Out of 11 crystals that contain copper, I looked for one with a Drude plasma energy of 7.0 eV, within 0.2 eV. Each candidate was calculated in turn using r2SCAN in the unnamed code. Values of the Fermi velocity from earlier calculations are available for all the candidates and are listed in the table.

```
candidate,structure,mean Fermi velocity (×10⁵ m/s)
In2Cu,P4/mmm,11.971
TaCuIr2,P4/mmm,6.006
NiCu2Ag,P4mm,5.461
InCu2Au,P4/mmm,12.048
Al2Cu,antifluorite,11.774
TiCuRhW,P4mm,2.844
InNi2Cu,I4/mmm,6.828
InCuPd2,P3m1,6.183
Ta2CuIr,I4/mmm,4.573
AlCuPd2,P4/mmm,7.236
NbCuRhRu,P4mm,4.434
```

Among crystals that contain copper, previous results show that the Drude plasma energy is mostly higher where the Fermi velocity is higher, so the choice was guided by the Fermi velocity. The calculation for In2Cu, the first candidate, gives 8.4 eV. As this is too high, a crystal with a lower Fermi velocity was needed, and AlCuPd2, at 7.236 ×10⁵ m/s, gives 4.9 eV. Since the result is too low, I moved to Al2Cu, whose Fermi velocity is higher at 11.774 ×10⁵ m/s, and this gives 8.1 eV. The closest result obtained was 8.1 eV, for Al2Cu. According to the trend in the results and the guiding rule, a Fermi velocity between 7.236 ×10⁵ m/s and 11.774 ×10⁵ m/s would be needed, but no candidate left to try had a value in that range, and so the search was brought to an end at this point.